Exercise: screening films that contain sulfur for a target electron affinity

The task is to find, among 16 films that contain sulfur, a crystal with an electron affinity of 3.7 eV, within 0.1 eV. The electron affinity is computed for one candidate after another, using r2SCAN in GPAW. The table lists the band gap of each candidate. These values come from earlier calculations.

```
candidate,crystal structure,film,band gap (eV)
AgGaS2(110),I-42d,10.0 Å,2.1
BaZrS3(100),Pnma,7.1 Å,2.0
ZnGa2S4(101),I-42m,9.3 Å,2.5
BiSI(010),Pnma,6.2 Å,1.8
MgCdS2(11-20),R-3m,3.8 Å,1.9
TiSnS4(110),Imma,5.0 Å,1.2
CdHgTeS(11-20),P3m1,4.4 Å,2.2
Cd3SeS2(110),Cmc2_1,18.8 Å,1.7
ZnCd2SeS2(100),I-4m2,6.1 Å,1.9
Zn2CdSeS2(100),I-4m2,5.9 Å,2.2
ZnHgS2(11-20),R3m,7.9 Å,1.8
BaSnS2(010),P2_1/c,18.1 Å,2.2
CdHgSeS(11-20),P3m1,8.5 Å,1.6
CdPb2S3(100),Immm,4.0 Å,2.2
Pb2TeS(11-20),R-3m,8.9 Å,1.4
ZnS(001),P4_2/mnm,7.6 Å,3.1
```

We can use a trend found in earlier results for films that contain sulfur. In these crystals, the electron affinity is mostly smaller where the band gap is larger. That guides our choice.

1. We start with ZnCd2SeS2(100). The calculation gives 3.9 eV.
2. We are above the target. We therefore move to a larger band gap. The candidate BaZrS3(100) has 2.0 eV and gives 4.2 eV.
3. The result for BaZrS3(100) moved away from the target. This goes against the rule of thumb. Clearly the band gap is not all that counts. We continue the search. We are above the target. We therefore move to a larger band gap. The candidate CdHgTeS(11-20) has 2.2 eV and gives 3.7 eV.

The value matches the target within the tolerance. This crystal is the one sought, found after three runs.